# Screening crystals of four elements for a target shear modulus

The task is to find, among 12 crystals of four elements, a crystal whose shear modulus is 38.60 GPa within 4.00 GPa. Each candidate is calculated in turn with LDA, using VASP 6.6.1. Earlier calculations have provided the volume per atom for every candidate. These are collected in the following table.

| candidate | structure | volume per atom (Å³) |
|---|---|---|
| Li3AlGa2O6 | C2/m | 8.30 |
| Al4Sb2AsP | I-4 | 24.73 |
| NaLiTa2O6 | Cmmm | 11.33 |
| BaSrTi2O6 | Fm-3m | 11.95 |
| AlGa4As3P2 | R3m | 21.18 |
| MgCdPI | P3m1 | 29.31 |
| BaNbSO2 | P4/mmm | 16.32 |
| Al5SbAs2P2 | I-4m2 | 22.64 |
| BaCaCl2F2 | P4mm | 18.72 |
| Ba2AgAuBi2 | P-6m2 | 30.67 |
| GaB2SbAs2 | P3m1 | 17.65 |
| Li5GaTeN2 | P4/mmm | 14.77 |

We are guided by earlier results for crystals of four elements: within this group, a larger volume per atom mostly goes with a lower shear modulus.

1. Take NaLiTa2O6 first. Its calculated shear modulus is 114.83 GPa.
2. Since the value is too high, we choose Al4Sb2AsP, with a larger volume per atom of 24.73 Å³, and obtain 36.06 GPa.

This is the crystal that meets the target of 38.60 GPa, and we stop after two runs.